### Exercise: screening films that contain iron for a chosen net spin moment per atom

I look among 13 films that contain iron for one with a net spin moment per atom of 1.125 μB, within 0.040 μB. Each candidate is calculated separately with LDA in VASP.

From earlier calculations I already know the mean nearest-neighbour distance of every candidate:

\begin{tabular}{lrrr}
\hline
candidate & crystal structure & film & mean nearest-neighbour distance (Å) \\
\hline
Fe2B(101) & I4/mcm & 7.9 Å & 2.0452 \\
Fe2Ni3(100) & C2/m & 7.1 Å & 2.3660 \\
Cr3Fe2(100) & C2/m & 5.7 Å & 2.2371 \\
FeNi2Pt(110) & Pmmm & 6.2 Å & 2.4550 \\
FeNi3(111) & Cu3Au type & 4.0 Å & 2.3578 \\
FeNi(0001) & – & 8 Å, Fe at the surface & 2.4116 \\
Fe2CoNiB2(110) & Fmm2 & 5.3 Å & 2.0192 \\
Fe3NiB2(110) & Fmm2 & 7.0 Å & 2.0122 \\
FeCo(110) & CsCl type & 11.7 Å & 2.3621 \\
RbFeMo2O8(10-10) & P-3m1 & 9.7 Å & 1.8050 \\
NaFeO2(11-20) & R-3m & 8.6 Å & 1.9542 \\
Fe2Hg3Pd5(110) & – & 11 Å, Fe at the surface & 2.6601 \\
Fe3Ge(0001) & P6\_3/mmc & 4.0 Å & 2.3864 \\
\hline
\end{tabular}

Among films that contain iron, earlier results show that a larger mean nearest-neighbour distance mostly comes with a larger net spin moment per atom. So I use the mean nearest-neighbour distance to decide which candidate to try. My first calculation is for Fe2B(101), which gives 1.053 μB. Too low. The next candidate should have a larger mean nearest-neighbour distance, so I pick Cr3Fe2(100) (2.2371 Å), which gives 0.388 μB. This does not follow the rule of thumb: the result for Cr3Fe2(100) is further from the target. So mean nearest-neighbour distance is not everything, and the search goes on. I need a higher value, so I go to a crystal with a larger mean nearest-neighbour distance. For FeNi2Pt(110), with 2.4550 Å, I get 1.128 μB. This is the crystal I was looking for, so the search ends after three runs.